Matching a target volume per atom within crystals of two elements

Target: a volume per atom of 25.0 Å³, within 0.8 Å³. Candidates: 10 crystals of two elements. I calculate them one by one with LDA-PW92, in ABACUS 3.10.1.

The mean atomic mass is known in advance for all candidates:

| candidate | structure | mean atomic mass (u) |
|---|---|---|
| ZrS2 | CdI2 type | 52 |
| PbTe | rock salt | 167 |
| FeO | rock salt | 36 |
| KCl | rock salt | 37 |
| GaN | wurtzite | 42 |
| SiC | zinc blende | 20 |
| CdS | zinc blende | 72 |
| GaSb | zinc blende | 96 |
| BN | zinc blende | 12 |
| HgS | zinc blende | 116 |

Earlier results for crystals of two elements show that those with a higher mean atomic mass mostly have a larger volume per atom. I use this to choose candidates.

First candidate: PbTe. Result: 32.5 Å³.

Too high. Moving to a lower mean atomic mass, the next choice is HgS (116 u), which yields 24.5 Å³.

This is the crystal I was looking for.